The mean nearest-neighbour distance of Ga8Se5S3 (P3m1) depends on the pressure. The aim is a value of 2.3981 Å, within 0.0009 Å. The runs use MACE-MPA-0+D3(BJ) in MACE 0.3.16. Calculations are available only at 0, 0.5, 1 and 2 GPa.

The first run is at 0 GPa. It gives 2.4164 Å.

A result that is too high calls for a change of setting. The change is chosen because pressure usually brings the atoms closer together. 1 GPa is taken next. It yields 2.4068 Å.

A linear estimate gives about 1.91 GPa. The run is made at 2 GPa, as close as the settings allow. The result is 2.3982 Å.

The tolerance is met. The search took three runs in total.